This part of the data set asks at which biaxial strain in the (010) plane the minimum direct gap of MgGeO3 (Cmcm) reaches 4.430 eV, within 0.040 eV. The answer comes from calculations with HSE06 in the unnamed code. Before these calculations, all structures were relaxed with a different method, r2SCAN. Within this data set, results can only be looked up at -2, -1, 0, +1 and +2 %.

Starting at 0 %, the calculation gives 4.754 eV. Since the value is too high and the direction is not yet known, a second run is made at +2 %. The result is 4.353 eV.

The target lies between the results at 0 % and +2 %, so the next run is at +1 %, between the two. It gives 4.555 eV. No available setting gives a result close enough to 4.430 eV. The target lies between the results of two neighbouring settings, +1 % and +2 %, and neither is within the tolerance. +2 % comes closest, with 4.353 eV. On a straight line between the two results, the target falls at about +1.6 %.

The following table gives each of these runs in turn, in the same order as they were carried out.

| strain (%) | minimum direct gap (eV) |
|---|---|
| 0 | 4.754 |
| 2 | 4.353 |
| 1 | 4.555 |